## BeSe (zinc blende): transverse strain against strain along [110] under uniaxial stress

At which strain along [110] under uniaxial stress does the transverse strain of BeSe (zinc blende) reach 0.18 %, within 0.04 %? Calculations with MS2 in GPAW 26.7.0 answer this. Runs are possible only at -2, -1, +1 and +2 %.

The search begins with a run at +2 %, which gives −0.41 %.
The current value is too low. The next setting follows from physics, because a crystal that is stretched in one direction usually shrinks across it. We choose −1 %. It yields 0.20 %.
This result meets the target. The search stops after two runs.